Among 9 crystals that contain cadmium, the one with a band gap of 2.29 eV, within 0.10 eV, is sought. Candidates are calculated one after another with PBE0, using Quantum ESPRESSO. The crystal structures were relaxed beforehand with r2SCAN, a different method from the one used for these values. The table below lists each candidate together with its mean atomic mass, which is already known.

| candidate | mean atomic mass (u) |
|---|---|
| RbCdBr3 (cubic perovskite) | 87.52 |
| KCdCO3F (P-6m2) | 32.93 |
| RbCdBr3 (P6_3mc) | 87.52 |
| CsCdBr3 (cubic perovskite) | 97.01 |
| MgCdB4H16 (Cmm2) | 8.91 |
| CdB2H8 (P4_2nm) | 12.92 |
| CsRbCd2Br6 (Fm-3m) | 92.26 |
| RbCdBr3 (P6_3/mmc) | 87.52 |
| KCdCClO3 (P-6m2) | 35.28 |

In selecting candidates, use was made of the observation that crystals that contain cadmium with a higher mean atomic mass mostly have a smaller band gap, according to earlier results.

KCdCClO3 is calculated first and gives 3.77 eV.

To lower the result, a candidate with a higher mean atomic mass is selected: RbCdBr3 (cubic perovskite) (87.52 u), giving 2.43 eV.

From the last two results, a linear estimate gives a mean atomic mass of roughly 92.98 u. The nearest remaining candidate, CsRbCd2Br6, has 92.26 u and gives 2.29 eV.

As the result lies within the tolerance, the search ended with this crystal.